# The uniaxial stress of B8PN7 (Pm) as a function of strain along [010] under uniaxial stress

For B8PN7 (Pm), which strain along [010] under uniaxial stress brings the uniaxial stress to 4.87 GPa, give or take 1.00 GPa? We find out by running PET-MAD-S 1.6 in UPET 0.3.1. Only the settings -1.6, -0.8, +0.8 and +1.6 % can actually be computed here.

Starting at +1.6 %, we obtain 10.40 GPa.

So far the result is too high. We know that more stretching needs more tensile stress. That points us to +0.8 %, and this run gives 5.43 GPa. That is within the tolerance, so the search ends here after two runs.